# A target band gap among crystals that contain hydrogen

This section searches 11 crystals that contain hydrogen for one with a band gap of 4.56 eV, to within 0.10 eV. Candidates are calculated one at a time with HSE06@PBE in GPAW. Structural relaxation had been carried out with PBE before the properties were calculated. The mean atomic mass of every candidate is already known and is listed in the following table.

```
candidate	mean atomic mass (u)
AlTlH4 (I-4m2)	39
NaAlH4 (I-4m2)	9
AlH3O3 (P2_12_12_1)	11
KAs2HO6 (P2_1/c)	29
NaLiPtH4 (I-4m2)	33
K2HCl (P4/mbm)	29
BaLiPdH3 (P6_3/mmc)	42
AsH4F (P6_3mc)	16
CaHF (half-Heusler)	20
LiHS (Pmc2_1)	13
CaBHO3 (P2_1/c)	17
```

For crystals that contain hydrogen, it is known from earlier results that the mean atomic mass and the band gap mostly move in opposite directions: those with a higher mean atomic mass tend to have a smaller band gap. This served as a guide in choosing. As a starting point, BaLiPdH3 is calculated, giving a band gap of 2.29 eV. As this is below the target, the next candidate is KAs2HO6, whose mean atomic mass of 29 u is lower. Its calculation yields 4.57 eV. The result agrees with the target of 4.56 eV within the tolerance, and the search among the crystals ends here.